This page records a search among 9 crystals of space group I-42d for a minimum optical phonon frequency of 25.77 cm⁻¹, with a tolerance of 3.00 cm⁻¹. Each candidate is calculated in turn with LDA in SIESTA. The following table lists the candidates together with their mean atomic mass, known beforehand.

```
candidate  mean atomic mass (u)
AgInTe2                  119.47
MgSiN2                    20.10
MgSiAs2                   50.56
AgGaS2                    60.43
GePbAs2                  107.42
GaAgSe2                   83.88
CdGeP2                    61.75
NaAlS2                    28.52
TlCuSe2                  106.47
```

Previous results for crystals of space group I-42d point to a trend: a higher mean atomic mass mostly comes with a lower minimum optical phonon frequency. The search follows this trend.

A first calculation, for GePbAs2, yields a minimum optical phonon frequency of 34.62 cm⁻¹. The result is too high. Choosing a higher mean atomic mass, we take AgInTe2, whose mean atomic mass is 119.47 u, and get 26.66 cm⁻¹. The target is reached with AgInTe2, at 26.66 cm⁻¹. The search took two runs.